The aim is to find which of 8 crystals of space group R-3c has a minimum direct gap of 0.8 eV within 0.1 eV. Calculations with AM05 in VASP 6.6.1 treat the candidates one after the other. A preceding relaxation with PBEsol provides the crystal structures used here.

The table below lists the mean atomic mass, which we know in advance for all candidates.

```
candidate  mean atomic mass (u)
In2S3                     65.16
Al2S3                     30.03
ScBO3                     20.75
GaBO3                     25.71
LiTaO3                    47.18
GaCl3                     44.02
Ga2S3                     47.13
GaF3                      31.68
```

The choice of candidates follows a trend seen in earlier results for crystals of space group R-3c. In these, a higher mean atomic mass usually comes with a smaller minimum direct gap.

1. GaF3 comes first, with a calculated minimum direct gap of 5.1 eV.
2. Since the result is too high, the next candidate has a higher mean atomic mass. In2S3 (65.16 u) gives 0.8 eV.

This crystal fulfils the criterion, which concludes the search.